**Searching crystals of space group Pmn2_1 that contain silicon for a target minimum optical phonon frequency**

Which of 8 crystals of space group Pmn2_1 that contain silicon reaches a minimum optical phonon frequency of 97 cm⁻¹, to within 4 cm⁻¹? Candidates are calculated in turn with PBE in VASP.

Values of the mean nearest-neighbour distance, known from earlier calculations, are given for each candidate in the table below.

```
candidate	mean nearest-neighbour distance (Å)
Ni2SiGe	2.326
SiGeO4	1.828
Zr2SiPb	2.762
NiRuSi2	2.353
ScNbSi2	2.540
CoCuSi2	2.294
PdPtSi2	2.443
Si2Ge3Sn	2.444
```

For crystals of space group Pmn2_1 that contain silicon, earlier results link a larger mean nearest-neighbour distance with a lower minimum optical phonon frequency in most cases, which indicates where to look next.

1. First, PdPtSi2 is calculated, giving a minimum optical phonon frequency of 54 cm⁻¹.
2. The next candidate, CoCuSi2, has a smaller mean nearest-neighbour distance of 2.294 Å, chosen because the last result was too low. Its result is 126 cm⁻¹.
3. From a linear estimate, the target should correspond to a mean nearest-neighbour distance of about 2.354 Å. Next is NiRuSi2, whose mean nearest-neighbour distance of 2.353 Å is nearest to that, giving 119 cm⁻¹.

At this point the search is closed without a result. Its guiding rule and the values obtained so far require mean nearest-neighbour distance between 2.353 Å and 2.443 Å. The untried candidates all lie outside this window. The nearest computed value was NiRuSi2's, at 119 cm⁻¹.